## Which of the crystals that contain scandium has the wanted transverse speed of sound

The question: which of 12 crystals that contain scandium has a transverse speed of sound of 3.98 km/s, within 0.10 km/s? The transverse speed of sound is calculated with PET-OMat-S in UPET 0.3.1, for one candidate at a time. From earlier calculations we have the volume per atom of all candidates. The table lists them.

```json
[
  {"candidate": "ScInN2 (C2/m)", "volume per atom (Å³)": 12.295},
  {"candidate": "La7Sc (P-6m2)", "volume per atom (Å³)": 35.757},
  {"candidate": "Sc2Ga3InN6 (P31m)", "volume per atom (Å³)": 13.456},
  {"candidate": "YSc2In2N5 (C2/m)", "volume per atom (Å³)": 12.764},
  {"candidate": "ScAlB2N4 (Pm)", "volume per atom (Å³)": 9.766},
  {"candidate": "Sc5In2N7 (C2/m)", "volume per atom (Å³)": 11.949},
  {"candidate": "ScAuSn (half-Heusler)", "volume per atom (Å³)": 22.998},
  {"candidate": "Sc2Zr4GaTe2 (Amm2)", "volume per atom (Å³)": 21.909},
  {"candidate": "YSc2InN4 (P1)", "volume per atom (Å³)": 12.739},
  {"candidate": "Y2Sc4AlN7 (R3m)", "volume per atom (Å³)": 11.980},
  {"candidate": "YScN2 (P-3m1)", "volume per atom (Å³)": 13.109},
  {"candidate": "ScPdSb (half-Heusler)", "volume per atom (Å³)": 21.638}
]
```

Earlier results for crystals that contain scandium show a pattern. Those with a larger volume per atom mostly have a lower transverse speed of sound. This guides our choice.

1. First up is ScAlB2N4, with a result of 4.27 km/s.
2. Too high. The next candidate should have a larger volume per atom. We take Sc5In2N7 (11.949 Å³), which gives 4.65 km/s.
3. This goes the wrong way. Sc5In2N7 breaks the rule of thumb, which shows that the volume per atom alone does not decide. The search continues. A larger volume per atom should bring the value down. So we try Sc2Ga3InN6, at 13.456 Å³. The result is 3.49 km/s.
4. That is too low. So we pick a crystal with a smaller volume per atom: Y2Sc4AlN7, whose volume per atom is 11.980 Å³. It gives 5.07 km/s.
5. That is too high. So we pick a crystal with a larger volume per atom: YSc2In2N5, whose volume per atom is 12.764 Å³. It gives 3.93 km/s.

The search ends here. This crystal is the one.